Screening sheets that contain selenium for a target electron affinity

Among 9 sheets that contain selenium, which one has an electron affinity of 4.857 eV to within 0.040 eV? I find out by calculating candidates one by one with rVV10, in VASP 6.6.1. Before these calculations I relaxed the crystal structures with a different method, PBE+D3(BJ).

The band gap of each candidate is known from earlier calculations and is listed below.

| candidate | form | band gap (eV) |
|---|---|---|
| GaInSe2 | single layer | 1.6 |
| ZnCd3Se4 | 3 layers | 1.0 |
| MoSe2 | 3 layers | 0.9 |
| Hf2SeS3 | 2 layers | 0.8 |
| Hf3SeS5 | single layer | 1.0 |
| Sn3Se2S4 | 2 layers | 0.8 |
| HfSe2 | 2 layers | 0.4 |
| GaInSeS | single layer | 1.2 |
| GeSnSe4 | single layer | 0.2 |

Among sheets that contain selenium, a larger band gap has mostly gone with a smaller electron affinity in earlier results. I let this guide which candidate to try.

For Hf2SeS3, the first candidate, the result is 5.283 eV. Since the result lies above the target, I choose a candidate with a larger band gap. It is GaInSeS (1.2 eV), and the result is 4.709 eV. That is too low, so I turn to a crystal with a smaller band gap: ZnCd3Se4, whose band gap is 1.0 eV. It gives 4.867 eV. So this is the crystal the search was meant to find.